Search for the biaxial strain in the (10-10) plane that gives TaCu3Te3Se (R3m) the wanted density

The aim is to find the biaxial strain in the (10-10) plane at which TaCu3Te3Se (R3m) has a density of 6.867 g/cm³ (within 0.020 g/cm³), using PBEsol calculations carried out with Quantum ESPRESSO 7.5. At -2.4, -1.2, 0, +1.2 and +2.4 %, and at no other setting, runs could be performed.

The search begins at -1.2 %, where the result is 7.209 g/cm³. It is known that stretching a crystal usually lowers its density. With the current value too high, +1.2 % is chosen next and yields 6.976 g/cm³. From a straight line through the two most recent results, the target should be met at roughly +2.3 %. At +2.4 %, the nearest available setting, the result is 6.854 g/cm³. Since this is within the tolerance, no further runs are needed, and the search is complete after three runs.

Listed in the following table, in the order in which they were carried out, are all runs described above.

| strain (%) | density (g/cm³) |
|---|---|
| -1.2 | 7.209 |
| 1.2 | 6.976 |
| 2.4 | 6.854 |